Among 11 crystals that contain sulfur, we look for one with a volume per atom of 28.5 Å³, within 0.3 Å³, calculating the volume per atom with optB88-vdW in VASP 6.6.1 for one candidate at a time. The table below gives the mean atomic mass of each candidate, which is known beforehand.

| candidate | structure | mean atomic mass (u) |
|---|---|---|
| MoSeS | P3m1 | 69 |
| ZnS | zinc blende | 49 |
| TaSnS4 | P-6m2 | 71 |
| MoS2 | R3m | 53 |
| Sn4TeSe2S | P4/mmm | 99 |
| ZnCdHg2S4 | P-42m | 88 |
| MoSnSeS3 | P3m1 | 65 |
| WMoS4 | Pm | 68 |
| CoSbS | Pmn2_1 | 71 |
| BS | R-3m | 21 |
| SnSO | P4/nmm | 56 |

Earlier work on crystals that contain sulfur shows that their mean atomic mass and volume per atom mostly rise together: a higher mean atomic mass tends to mean a larger volume per atom. This informs our choice.

1. Calculating MoS2 first, we find a volume per atom of 18.2 Å³.
2. Since the value is too low, the next candidate should have a higher mean atomic mass. We chose Sn4TeSe2S, with 99 u, and found 28.4 Å³.

This is within the tolerance of the target value, so this crystal is the one we were looking for, found after two runs.